**Tuning the in-plane stress of Cu2HgGeS4 (I-42m) by biaxial strain in the (110) plane**

At what biaxial strain in the (110) plane is the in-plane stress of Cu2HgGeS4 (I-42m) equal to -1.230 GPa, within 0.100 GPa? PET-OMAD-S calculations in UPET give the answer. Runs are possible only at the following settings: -1, -0.5, +0.5 and +1 %.

First run: -0.5 %, result -0.617 GPa.
So far the result is too high. Because more stretching needs more tensile stress, the search moves to -1 %, which gives -1.254 GPa.
The result lies within the tolerance, so no further run is needed.
By interpolation, -1.230 GPa itself corresponds to about -0.981 %.